Biaxial strain in the (001) plane and the minimum direct gap of SiO2 (P4_12_12)

The question addressed here is at which biaxial strain in the (001) plane the minimum direct gap of SiO2 (P4_12_12) comes to 5.60 eV within 0.01 eV. Calculations with PBEsol in the unnamed plane-wave code provide the answer. Runs can be carried out at -1.5, -0.75, 0, +0.75 and +1.5 %, and at no other setting.

Starting at 0 %, the calculation returns 5.57 eV. The value is below the target, but one result cannot show how the setting should change. A second run at +0.75 % gives 5.54 eV. A linear estimate from the last two results places the target near -0.75 %. The closest setting available, -0.75 %, yields 5.60 eV. The target of 5.60 eV is thereby met within the tolerance, and the search ends after three runs.

The runs are summarized below in the sequence in which they were made.

| strain (%) | minimum direct gap (eV) |
|---|---|
| 0 | 5.57 |
| 0.75 | 5.54 |
| -0.75 | 5.60 |